# Crystals that contain lutetium: selection by longitudinal speed of sound

This report covers a search among 9 crystals that contain lutetium for a longitudinal speed of sound of 4.48 km/s within 0.10 km/s. Each candidate is calculated separately with r2SCAN in the unnamed code. Candidates and their known mean atomic masses:

| candidate | mean atomic mass (u) |
|---|---|
| Lu3InN4 (I4/mmm) | 87 |
| LuAuSn (half-Heusler) | 164 |
| LuYB4C4 (P4/m) | 36 |
| LuGaO3 (P6_3cm) | 59 |
| LuYTa2O8 (C2) | 63 |
| Lu2AlGaO6 (R3) | 54 |
| LuYAl2O6 (Imm2) | 41 |
| LuB2 (P6/mmm) | 66 |
| LuNi2 (cubic Laves) | 97 |

In earlier results for crystals that contain lutetium, mean atomic masses and longitudinal speeds of sound mostly moved in opposite directions: a higher mean atomic mass, a lower longitudinal speed of sound. This trend guides the selection here.

The search begins with LuYAl2O6, for which the result is 7.19 km/s.

Above target. The next candidate, LuNi2, has a higher mean atomic mass of 97 u and returns 4.44 km/s.

The search ends here with this crystal. Total: two runs.